Selecting crystals that contain aluminium by their band gap: a worked example

We search 13 crystals that contain aluminium for one with a band gap of 5.2 eV, within 0.1 eV. One candidate at a time is calculated with B3LYP in VASP. The structures used here are not relaxed with the same method. They were relaxed earlier with PBEsol. For every candidate, the mean atomic mass is already known. It is listed in the table below.

| candidate | mean atomic mass (u) |
|---|---|
| Al3InN4 (Cm) | 31 |
| Al5Ga3In2Sb10 (Pm) | 90 |
| Al4As3P (P-43m) | 45 |
| Al2In2SbAsP2 (Pm) | 68 |
| YAlInN3 (P3m1) | 45 |
| AlGaIn4N6 (Pm) | 53 |
| Al2In2AsP3 (Amm2) | 56 |
| Mg3AlGaO6 (R3m) | 24 |
| InAlN2 (P3m1) | 42 |
| AlGaIn2N4 (R3m) | 48 |
| Sc4AlInN6 (Cm) | 34 |
| AlIn3N4 (P3m1) | 53 |
| AlGa2In3N6 (P31m) | 50 |

Among crystals that contain aluminium, a higher mean atomic mass mostly goes with a smaller band gap, as earlier results show. We use this to choose among the candidates.

We start with Sc4AlInN6, which gives 2.2 eV.

To raise the result, we choose a lower mean atomic mass. The candidate Mg3AlGaO6 (24 u) gives 5.2 eV.

The value is within the tolerance. This crystal is therefore the one sought, and the search ends after two runs.